To find the biaxial strain in the (0001) plane that brings the density of Al4Se3S (P3m1) to 3.21 g/cm³ within 0.01 g/cm³, runs with r2SCAN+D3(BJ) in VASP are made at several settings. Runs could be performed at 0, +0.8, +1.6 and +2.4 % and at no other settings.

The first run, at 0 %, gives 3.25 g/cm³. Here the value was too high, and stretching a crystal usually lowers its density. The next setting chosen on that basis was +1.6 %, giving 3.18 g/cm³.

By a linear estimate from the last two runs, the target lies at about +0.91 %. At +0.8 %, the nearest setting available, the value is 3.21 g/cm³. The result falls within the tolerance, which concluded the search.